The question is which of 9 crystals that contain sulfur has a band gap of 1.29 eV, within 0.05 eV. It is answered by calculating the band gap of the candidates one by one, with r2SCAN+D4 in VASP. A different method, PBE+D3(BJ), had been used to relax the crystal structures before these calculations were made.

Before the search is started, the mean atomic mass is known for every candidate, as shown below.

```
candidate          mean atomic mass (u)
Bi4Te3Se2S (Pm)                  140.87
GaIn3S4 (P3m1)                    67.80
Sb4Te3S3 (C2/m)                   96.60
InS (P-6m2)                       73.44
Al2SeS (P6_3mc)                   41.25
Bi2Se2S (P2/m)                   121.59
BiSbS2 (P3m1)                     98.72
Ga2In2Se3S (P3m1)                 79.76
AuSbSeS (R3m)                    107.44
```

The choice of candidates can be guided by earlier results for crystals that contain sulfur. In those, the band gap was mostly smaller when the mean atomic mass was higher.

1. The calculation is first made for InS, giving 1.16 eV.
2. The result lies below the target. For this reason GaIn3S4 is taken next, as its mean atomic mass is lower (67.80 u). A value of 1.26 eV is obtained.

This crystal is therefore the one that was looked for, and the search is complete.